The aim is a density of 3.49 g/cm³ for CuSiP2 (I-42d), within 0.01 g/cm³. The biaxial strain in the (001) plane required is searched for with PBE in GPAW. Calculations are available for -1.2, 0, +1.2 and +2.4 % only.

Starting at +1.2 %, a value of 3.46 g/cm³ is obtained. The result is too low, and stretching a crystal usually lowers its density. The next setting is therefore -1.2 %, for which 3.53 g/cm³ is obtained. Linear estimation from the last two results gives about +0.2 %. At 0 %, the nearest setting available, 3.49 g/cm³ is obtained. This result lies within the tolerance, so no further runs are made.